## What share of Ti replaced by Mo brings Ti2CN (R-3m) to the wanted distance to the site's neighbours

Problem: find the share of Ti replaced by Mo for which the distance to the site's neighbours of Ti2CN (R-3m) is 2.143 Å, within 0.003 Å. Method: calculations with CHGNet 0.3.0, carried out in the chgnet package. We are restricted to runs at 0, 7.14, 12.5 and 25 %.

A first run is made at 12.5 %, and it gives 2.174 Å. The first result exceeds the target. A second point is needed to see the direction, so we calculate at 25 % and get 2.197 Å. That step was in the wrong direction. On the other side, at 7.14 %, the result is 2.173 Å. Since the last step helped but fell short, the next run goes further, to 0 %, and gives 2.145 Å. Since this value lies within the tolerance, no further run is needed.